### Zr2TiC (P6_3/mmc): the biaxial strain in the (0001) plane that gives a chosen density

The density of Zr2TiC (P6_3/mmc) is to be brought to 5.90 g/cm³, within 0.01 g/cm³, by choosing the biaxial strain in the (0001) plane. The calculations use VASP with PBEsol. Calculations can be done at -1.6, -0.8, 0, +0.8 and +1.6 % and at no other setting.

The first run, at 0 %, gives 5.96 g/cm³.

It is known that stretching a crystal usually lowers its density. With the current value too high, the search continues at +0.8 %, which yields 5.90 g/cm³. With this value the target of 5.90 g/cm³ is met, and no further run is needed.